At which biaxial strain in the (110) plane does the minimum direct gap of MgZnO2 (P4/mmm) reach 3.520 eV, within 0.020 eV? Runs with r2SCAN in VASP answer this. The available settings are 0, +0.8, +1.6 and +2.4 %. No other setting can be run.

The first run, at 0 %, gives 3.677 eV.

The search began at the limit of the available settings, and the result there was too high. With only one direction left open, the next run took +0.8 % and returned 3.576 eV.

A straight line through the last two runs reaches the target at about +1.24 %. The nearest available setting, +1.6 %, gives 3.477 eV.

The search ends without a match. The target of 3.520 eV lies between the results for +0.8 % and +1.6 %, which are adjacent settings, yet both miss the tolerance. Of the two, +1.6 % comes closest with 3.477 eV. Linear interpolation puts the target near +1.25 %.